Finding the biaxial strain in the (001) plane that gives Zn2SeS (P-4m2) a chosen density

Using LAK in VASP 6.6.1, we look for the biaxial strain in the (001) plane at which the density of Zn2SeS (P-4m2) equals 4.576 g/cm³ to within 0.006 g/cm³. Keep in mind that calculations can be run only at 0, +1, +2 and +3 %, so the answer has to be one of these settings.

Our starting point is +3 %, which gives 4.462 g/cm³.

The result so far is too low, and stretching a crystal usually lowers its density. On that basis the search continues with +2 %, which returns 4.501 g/cm³.

Following a straight line through the last two runs leads to roughly +0.1 %. The closest available setting, 0 %, yields 4.574 g/cm³.

Since this is within the tolerance, we stop here.

The table below lists all of the runs described above, in the order in which they were made.

| strain (%) | density (g/cm³) |
|---|---|
| 3 | 4.462 |
| 2 | 4.501 |
| 0 | 4.574 |